The target was an electron affinity of 3.60 eV, within 0.02 eV, and the candidates were 8 films that contain aluminium. I calculated them one at a time with r2SCAN+D3(BJ)-ATM in the unnamed code.

For each candidate, the mean nearest-neighbour distance from earlier calculations is shown in the table.

```
candidate         crystal structure    film  mean nearest-neighbour distance (Å)
K2NaAlF6(110)                 Fm-3m   5.7 Å                                2.000
AlGaInP3(11-20)                P3m1   4.0 Å                                2.320
AlGa2As3(100)                  Imm2   6.0 Å                                2.432
Al2SiGeO7(010)                   Cm  11.8 Å                                1.705
SrAlGaSe4(100)               P4/nbm  15.3 Å                                2.514
ZnAlNO(100)                  Pca2_1  13.7 Å                                1.834
AlCuSe2(110)                  I-42d  10.0 Å                                2.356
Al3InBAs5(11-20)                R3m   7.9 Å                                2.336
```

In earlier results for films that contain aluminium, the electron affinity was mostly larger when the mean nearest-neighbour distance was larger, which I used to pick the next candidate.

The first candidate was AlGa2As3(100), and its electron affinity came out as 4.82 eV.

Too high, so I moved to a smaller mean nearest-neighbour distance and tried K2NaAlF6(110), whose mean nearest-neighbour distance is 2.000 Å. The result was 1.42 eV.

The last two points, on a straight line, pointed to a mean nearest-neighbour distance of about 2.277 Å. Among the remaining crystals, AlGaInP3(11-20) with 2.320 Å was closest. It gave 3.61 eV.

That matched the target of 3.60 eV within the tolerance, which made this crystal the answer.